**Searching crystals of four elements for a given Debye temperature**

The aim is a crystal with a Debye temperature of 534 K, within 20 K, chosen from 13 crystals of four elements. Candidates are calculated one by one with PET-OMAD-S in UPET. Earlier calculations give me the mean nearest-neighbour distance for each candidate, as follows.

| candidate | mean nearest-neighbour distance (Å) |
|---|---|
| TaVMoP3 (P-6) | 2.416 |
| CuAu3Sn2Sb2 (P2/m) | 2.735 |
| Zn3Cd2Te3Se2 (R3m) | 2.611 |
| TaWMoN3 (P3m1) | 2.172 |
| BaSrAsI (R3m) | 3.219 |
| AlB3As2P2 (R3m) | 2.036 |
| TaW5CN5 (P3m1) | 2.121 |
| GaIn3Te3Se (Cm) | 2.921 |
| ScNbGe2Te8 (Cm) | 2.735 |
| HfTaNb2C2 (P3m1) | 2.195 |
| HfNbCN (P4/mmm) | 2.230 |
| Zr8Te3SeN8 (Imm2) | 2.318 |
| K3NaMg4Sb4 (I4mm) | 3.106 |

Among crystals of four elements, a larger mean nearest-neighbour distance has mostly gone with a lower Debye temperature in earlier results, so I let that steer the search.

I start with BaSrAsI, whose Debye temperature comes out at 172 K.

Since the value lies below the target, I choose a crystal with a smaller mean nearest-neighbour distance. This is TaVMoP3 (2.416 Å), which gives 524 K.

This is near enough to 534 K, and I take this crystal as the one sought.